This search concerns K4TaSbO6 (P3) and its minimum direct gap. The target is 3.226 eV, with a tolerance of 0.005 eV. The setting to vary is the strain along [0001] under uniaxial stress, and the runs use PBE in GPAW 26.7.0. Calculations are available only at -4.5, -3, -1.5 and 0 %.

The search starts at -3 %. The result is 3.204 eV.

The result is below the target. A single run gives no direction. So a second run follows at -4.5 %, and it gives 3.227 eV. This value is close enough to 3.226 eV. The search ends after two runs.